Using the unnamed code and r2SCAN, we search for the pressure at which ScB2 (P6/mmm) reaches a Drude plasma energy of 5.634 eV within 0.004 eV. Calculations are available only at the following settings: 0, 1.5, 3 and 6 GPa.

At 0 GPa, the first result is 5.589 eV.

Here the first result is too low, and it came from an extreme setting. That leaves settings on one side only. Taking 3 GPa next, we obtain 5.634 eV.

With this result inside the tolerance, the search ends after two runs.